The goal is a volume per atom of 32.230 Å³, within 0.800 Å³, and the candidates are 9 crystals that contain mercury. Calculations with r2SCAN+rVV10 in the unnamed code are done for one candidate at a time.

The known mean atomic mass of all candidates is listed below.

| candidate | mean atomic mass (u) |
|---|---|
| MgHg2O3 (Cmmm) | 79 |
| NaHgBr3 (cubic perovskite) | 93 |
| Hg2SbP3 (P-3m1) | 103 |
| NaHgI3 (cubic perovskite) | 121 |
| ZrHgCl6 (P4/mmm) | 63 |
| HgGeCl4 (I-4) | 69 |
| HgI2 (2H-MoS2 type) | 151 |
| AgHgF3 (cubic perovskite) | 73 |
| HgH2 (I4_1/amd) | 68 |

The selection is guided by a trend seen in earlier results for crystals that contain mercury: a higher mean atomic mass mostly comes with a larger volume per atom. The search begins with MgHg2O3. Its volume per atom is 15.738 Å³. The result is below the target. We therefore move to a crystal with a higher mean atomic mass, namely NaHgI3 (121 u), which gives 41.326 Å³. From the last two results, a straight line reaches the target at a mean atomic mass of roughly 106 u. The remaining candidate closest to this is Hg2SbP3, at 103 u, and it gives 20.382 Å³. After three runs, the search ends without a match. The results so far, together with the rule that guided the search, place the wanted crystal at a mean atomic mass between 103 u and 121 u. None of the remaining candidates falls in that range. The closest result was that of NaHgI3, at 41.326 Å³.